### Crystals of space group C2/m: looking for a chosen Debye temperature

Here the task is to find, among 11 crystals of space group C2/m, a crystal whose Debye temperature is 909 K, with a tolerance of 30 K. Each candidate is calculated separately with PET-OMAD-S, running UPET. From earlier calculations I already know the volume per atom of each candidate:

```
candidate      volume per atom (Å³)
Zr3CN2                        12.10
Sc2GaCu3O6                    12.02
Y2Sc2AlN5                     11.96
Li2HF                          8.02
La2Al2Au6SiSn                 19.93
ZrTi6N7                        9.66
Ti3CN2                         9.46
Hf3CN2                        11.66
BaSrCd4As4                    25.94
TaV2MoC4                       9.69
Ge4SnSe4S                     21.90
```

Earlier results for crystals of space group C2/m show that those with a larger volume per atom mostly have a lower Debye temperature. I use this to guide my choice.

Starting with Hf3CN2, I get 508 K. Too low, then. I move to Li2HF, whose volume per atom is smaller at 8.02 Å³, and get 886 K. That meets the target 909 K within the tolerance, so the search ends with this crystal.